**Search for a chosen maximum zone-centre phonon frequency without LO shift among crystals of four elements**

The search looks among 13 crystals of four elements for one with a maximum zone-centre phonon frequency without LO shift of 265.0 cm⁻¹, within 20.0 cm⁻¹. Each candidate is calculated in turn with PET-OMAD-S in UPET.

The table lists the candidates with their known mean atomic mass.

| candidate | structure | mean atomic mass (u) |
|---|---|---|
| CaHfAu2Sn4 | P4/mmm | 135.92 |
| GePbTeSe | R3m | 121.60 |
| NaLiHgTe2 | P-4m2 | 97.14 |
| YGa3In2N6 | P3m1 | 50.98 |
| Li4Au2GePb | R3m | 87.69 |
| SrCaCd4As4 | C2/m | 87.70 |
| Si5Ge4SnC2 | Pm | 47.81 |
| TlAu3IN | P3m1 | 156.03 |
| TaNb3Sb2As2 | Cm | 106.63 |
| AlGa3PN3 | P3m1 | 38.64 |
| Ga4CdBi4S | R3m | 125.93 |
| TaVSi2Ge2 | Cm | 72.22 |
| CdRuSbP | R3m | 91.55 |

In crystals of four elements, the mean atomic mass and the maximum zone-centre phonon frequency without LO shift mostly move in opposite directions, as earlier results show. Those with a higher mean atomic mass thus tend to have a lower maximum zone-centre phonon frequency without LO shift. This guided the search.

The first calculation, for TaVSi2Ge2, gives 350.9 cm⁻¹.

This is too high. A crystal with a higher mean atomic mass is next. This is Li4Au2GePb, with a mean atomic mass of 87.69 u. It gives 360.6 cm⁻¹.

Contrary to the rule of thumb, Li4Au2GePb gives a result further from the target. The mean atomic mass does not account for everything. The search continues. To bring the value down, we select TaNb3Sb2As2, whose mean atomic mass of 106.63 u is higher, and obtain 274.3 cm⁻¹.

This crystal is therefore the one sought.